### Adjusting the pressure until ZnO (zinc blende) has the wanted lattice parameter a

For ZnO (zinc blende), I look for the pressure at which the lattice parameter a comes to 4.5429 Å, within 0.0030 Å, using PBEsol in VASP 6.6.1. I can run the calculations at 0, 1.5, 3 and 6 GPa and at no other settings.

The first result, at 6 GPa, is 4.5015 Å. So far the value comes out too low. I choose 1.5 GPa next because pressure usually shortens the lattice parameters, and it gives 4.5433 Å. This lies within the tolerance, so I stop the search.